### The volume per atom as a search criterion across crystals that contain scandium

The goal is a volume per atom of 18.2 Å³, within 0.6 Å³. We test 12 crystals that contain scandium one by one, using PET-OMat-S in UPET. We already know the mean atomic mass of all candidates. The table shows it.

\begin{tabular}{lr}
\hline
candidate & mean atomic mass (u) \\
\hline
ScPdC2 (P4/nmm) & 43.85 \\
ScHgC2 (P4/nmm) & 67.39 \\
ScAlB2N4 (Pm) & 18.70 \\
LaScAl2O6 (I-42m) & 33.38 \\
Sc3GeSn (Pm-3m) & 65.24 \\
ScSb (P6\_3/mmc) & 83.36 \\
YSc3InN5 (R3m) & 40.86 \\
Sc3Al2InN6 (P31m) & 32.31 \\
Sc3AlCu2 (P4/mmm) & 48.16 \\
Sc3Al3Ga2Pt (P-62m) & 61.15 \\
YSc3AlN5 (Cm) & 32.08 \\
Y2Sc2AlInN6 (Cm) & 41.13 \\
\hline
\end{tabular}

Among crystals that contain scandium, those with a higher mean atomic mass mostly have a larger volume per atom, according to earlier results. The search uses this trend.

First, ScPdC2: the volume per atom is 12.2 Å³.

Below the target, the search moves to a higher mean atomic mass and takes Sc3Al3Ga2Pt (61.15 u). This gives 17.9 Å³.

The tolerance is met. The search is complete after two runs.